We determine the pressure at which Li2Cd2AsN (R3m) attains a mean nearest-neighbour distance of 2.3741 Å to within 0.0060 Å, using PBE in SIESTA. Runs can be carried out only at 0, 5, 10 and 15 GPa, with no intermediate settings.

Starting from 15 GPa, the calculation gives 2.2578 Å. 10 GPa is chosen next because the value is too low and pressure usually brings the atoms closer together. This run gives 2.2902 Å.

A straight line through the last two runs reaches the target at about -2.9 GPa. The nearest available setting, 0 GPa, gives 2.3766 Å. This lies within the tolerance, and the search ends after three runs.

The runs, in the order carried out, are collected in the following table.

\begin{tabular}{lr}
\hline
pressure (GPa) & mean nearest-neighbour distance (Å) \\
\hline
15 & 2.2578 \\
10 & 2.2902 \\
0 & 2.3766 \\
\hline
\end{tabular}